# Screening films with (11-20) faces that contain tellurium for a set value of ionisation energy

Candidates from a set of 11 films with (11-20) faces that contain tellurium are calculated in turn, with HSE06 in the unnamed plane-wave code, until one has an ionisation energy within 0.040 eV of 5.289 eV. For each candidate, the mean nearest-neighbour distance is already available from previous calculations.

| candidate | crystal structure | film | mean nearest-neighbour distance (Å) |
|---|---|---|---|
| Sc6TeO12(11-20) | R-3 | 9.2 Å | 1.9585 |
| ZnInAsTe(11-20) | R3m | 8.6 Å | 2.5360 |
| Pb5Te3Se2(11-20) | R-3m | 4.5 Å | 2.9258 |
| Mg2CdHgTe4(11-20) | P3m1 | 6.9 Å | 2.7569 |
| Zn4CdTeSe4(11-20) | R3m | 6.1 Å | 2.4650 |
| ZnTe(11-20) | P6_422 | 11.4 Å | 2.6279 |
| Mg2Zn3TeSe4(11-20) | R3m | 6.2 Å | 2.4742 |
| Zn2BeTeSe2(11-20) | P3m1 | 4.0 Å | 2.3001 |
| GaBiTeO6(11-20) | P312 | 7.8 Å | 1.9140 |
| Zn2Cd3Te3S2(11-20) | R3m | 4.3 Å | 2.5034 |
| MgTe(11-20) | NiAs type | 6.3 Å | 2.7961 |

Earlier results for films with (11-20) faces that contain tellurium show that those with a larger mean nearest-neighbour distance mostly have a lower ionisation energy. This guides the choice.

Starting with ZnInAsTe(11-20), the result is 5.520 eV. A value above the target calls for a larger mean nearest-neighbour distance. The choice is ZnTe(11-20), whose mean nearest-neighbour distance is 2.6279 Å, and its result is 5.278 eV. This crystal is the one sought, and the search ends.